## Finding the share of Li replaced by Na that gives LiF (rock salt) a chosen mean nearest-neighbour distance

The question is which share of Li replaced by Na gives LiF (rock salt) a mean nearest-neighbour distance of 2.023 Å, with a tolerance of 0.008 Å. Runs with PBE+D3(BJ) in CP2K settle it. The setting must come from the list 0, 33.3, 66.7 and 100 %, as these are the only values at which a run is possible.

A first calculation at 0 % returns 2.005 Å.

The search begins at one end of the available settings. The result lies below the target, which points the search inward. The run with 66.7 % follows and gives 2.165 Å.

Since the target falls between the values at 0 % and 66.7 %, the next run goes to 33.3 %, which lies between them. We obtain 2.026 Å.

Here the result reaches the target of 2.023 Å within the tolerance, and the search ends.

The runs discussed so far are summarised in the following table, in chronological order.

```
share replaced (%)  mean nearest-neighbour distance (Å)
0                                                 2.005
66.7                                              2.165
33.3                                              2.026
```